Using VASP 6.6.1 with PBEsol, I determine which of 15 crystals of space group P4/mmm has a density of 18.24 g/cm³, to within 0.60 g/cm³, by calculating one candidate after another.

Known beforehand is the mean atomic mass of each candidate, as listed here:

```
candidate   mean atomic mass (u)
CdCoO2                        51
LaInN2                        70
Mg4PbAs2P2                    57
ScVPb2O6                      61
K4TeSe                        60
Cs2GeSnCl6                    67
CoNiPt4                      150
Mg5ZnS6                       32
In2AsN                        80
InAu2N                       131
ScVCd2O6                      42
NbRe3                        163
InBiH6                        41
Mn2Ni9Pt                      69
TaCo7                         74
```

Among crystals of space group P4/mmm, a higher mean atomic mass has mostly gone with a higher density in earlier results. I let this guide my choice.

The first candidate is CdCoO2, which gives 7.44 g/cm³.

The value is below the target. I move to InAu2N, whose mean atomic mass is higher (131 u), and obtain 9.76 g/cm³.

Since the result falls short of the target, I choose NbRe3, with a higher mean atomic mass of 163 u. It yields 17.75 g/cm³.

That matches the target of 18.24 g/cm³ within the tolerance, and I stop after three runs.